# Screening crystals of two elements for a chosen band gap

In this section I try to find which of 13 crystals of two elements has a band gap of 0.950 eV to within 0.060 eV, calculating the band gap of one candidate after another with PBE+D3(BJ) in VASP. From earlier calculations, the formation energy is available for every candidate, as shown in the following table.

```
candidate,formation energy (eV/atom)
WO2 (R3m),-1.9035
SeS3 (Cmc2_1),0.1493
SrGe2 (CdI2 type),-0.5553
P2Se5 (Fdd2),0.1549
NiO2 (P6_3/mmc),-0.6838
Hg3As2 (Pn-3m),0.3753
HfTe3 (P2_1/m),-0.6462
ZnS (P6_3/mmc),-0.6029
MgBr2 (CdI2 type),-1.7337
As2Te3 (C2/m),-0.0127
SnTe2 (P6_3mc),-0.1369
IrS2 (CdI2 type),-0.4048
ZnSe (zinc blende),-0.6554
```

For crystals of two elements, earlier results indicate that a higher formation energy usually goes together with a smaller band gap. This helped in deciding which candidate to try.

The search begins with As2Te3, for which the calculation gives 0.152 eV. The value is below the target, so the search moves to a candidate with a lower formation energy. This is IrS2, whose formation energy is -0.4048 eV/atom, and it gives 0.000 eV. Contrary to the rule of thumb, the result for IrS2 went away from the target, showing that the formation energy is not all that counts, and so the search carries on. Since the result is too low, I chose a crystal with a lower formation energy next, namely NiO2 (-0.6838 eV/atom), and it gives 0.913 eV. This value is sufficiently close to the target, so this crystal is the one the search was aiming for.